Using MACE-MPA-0 in MACE, we searched for the pressure at which AlCuRuW (Pmmm) has a mean nearest-neighbour distance of 2.601 Å, within 0.001 Å. Only 0, 2.5, 5 and 7.5 GPa are available as settings for the runs.

A first calculation at 0 GPa yields 2.628 Å. It is known that pressure usually brings the atoms closer together. The result so far was too high, so the next setting was 5 GPa. This gave 2.609 Å. From a straight line through the last two results, the target lies at about 7.1 GPa. At 7.5 GPa, the closest setting, the value is 2.601 Å. This is within the tolerance, and the search ends.